This search covers 11 crystals that contain iron. The target is a volume per atom of 9.5 Å³, within 0.4 Å³, calculated with LDA in CP2K for one candidate at a time. For all candidates the mean atomic mass is known in advance, as listed here.

| candidate | mean atomic mass (u) |
|---|---|
| FeBN2 (P-3m1) | 24 |
| FePbO2 (P4/mmm) | 74 |
| FeNi2S4 (spinel) | 43 |
| FeCo (WC type) | 57 |
| Mg2FeH6 (Fm-3m) | 12 |
| FeTe2C2N2 (C2/m) | 52 |
| FeNiB2 (Pmc2_1) | 34 |
| NaLa2FeO6 (R-3) | 45 |
| Sc6FeTe2 (P-62m) | 65 |
| Fe3PO7 (R3m) | 28 |
| Ti2FeS4 (C2/m) | 40 |

For crystals that contain iron, previous results indicate that the volume per atom is mostly larger where the mean atomic mass is higher. Candidates are chosen accordingly.

The calculation for FeTe2C2N2, the first candidate, gives a volume per atom of 17.6 Å³. As the value is above the target, Mg2FeH6 is tried next, having a lower mean atomic mass (12 u). It yields 7.0 Å³. From a straight line through the last two points, a mean atomic mass of about 21 u is expected to meet the target. FeBN2 comes closest at 24 u and gives 9.5 Å³. This crystal fulfils the requirement. No further candidates are examined.